The task was to find, by calculation with LDA in Quantum ESPRESSO, the thickness of a film with (100) faces at which TiSi (Cmmm) has a work function of 4.09 eV within 0.01 eV. These values were computed on structures that had already been relaxed with PBEsol. Keep in mind that we can run it at 5.4, 7.2, 9 and 10.8 Å, and at no other setting.

The first run was at 5.4 Å, with a result of 4.17 eV. Next comes 7.2 Å, with a result of 4.13 eV. The reason for this choice is that the first run, at an end of the available settings, gave a value that was too high, which leaves only one side open. The direction was right, but the step was too small. The next run, at 9 Å, gave 4.11 eV. The result moved towards the target but didn't reach it, so I went on to 10.8 Å, which gave 4.09 eV. That meets the target within the tolerance, so there was no need to go further. In all, the search used four runs.

For reference, this is the full list of runs, in the same order as they were carried out.

\begin{tabular}{lr}
\hline
thickness (Å) & work function (eV) \\
\hline
5.4 & 4.17 \\
7.2 & 4.13 \\
9 & 4.11 \\
10.8 & 4.09 \\
\hline
\end{tabular}